The task is to find which of 8 crystals of space group P4/mmm has a density of states near the Fermi level of 0.387 states/eV per atom, within 0.008 states/eV per atom. For this, the density of states near the Fermi level of one candidate after another is calculated with PBE+U, using VASP. Before the search is started, the known values of volume per atom for the candidates are listed, taken from earlier calculations.

| candidate | volume per atom (Å³) |
|---|---|
| Sr2TiTaO6 | 13.04 |
| BaPd2As2 | 22.49 |
| SrPd2As2 | 20.73 |
| TiTaPb2O6 | 13.18 |
| KPd2As2 | 21.07 |
| Ca2TiTaO6 | 12.59 |
| Ba2TiTaO6 | 13.79 |
| LaPd2As2 | 20.18 |

The choice of candidates can be guided by earlier results for crystals of space group P4/mmm. In those, the density of states near the Fermi level was mostly higher when the volume per atom was larger.

The first candidate is KPd2As2, for which a density of states near the Fermi level of 0.631 states/eV per atom is obtained. A smaller volume per atom should bring the value down, so TiTaPb2O6 is chosen, with 13.18 Å³. Its result is 0.334 states/eV per atom. By a linear estimate through the last two points, a volume per atom of about 14.59 Å³ would be needed. Of the candidates not yet calculated, Ba2TiTaO6 comes nearest, at 13.79 Å³, and its result is 0.237 states/eV per atom. For Ba2TiTaO6, the result moved away from the target rather than towards it. It can be seen that volume per atom is not the only thing that matters. The search is therefore carried on. A larger volume per atom should bring the value up, so LaPd2As2 is chosen, with 20.18 Å³. Its result is 0.385 states/eV per atom. Since the result is close enough to the target, 0.387 states/eV per atom, this crystal is taken as the answer.